# Finding the biaxial strain in the (0001) plane at which ZnCd5Se3S3 (P3m1) attains a chosen band gap

At what biaxial strain in the (0001) plane does ZnCd5Se3S3 (P3m1) reach a band gap of 0.638 eV, within 0.004 eV? I addressed this with a series of PBE+D4 calculations in CP2K. Calculations can be carried out only at the following settings: -1, -0.5, 0, +0.5 and +1 %.

The initial calculation at -0.5 % resulted in 0.613 eV.
The result is too low, but one point cannot show the direction of change, so I added a run at 0 %. This gave 0.635 eV.
This is close enough to 0.638 eV to fall within the tolerance, so no further runs were needed.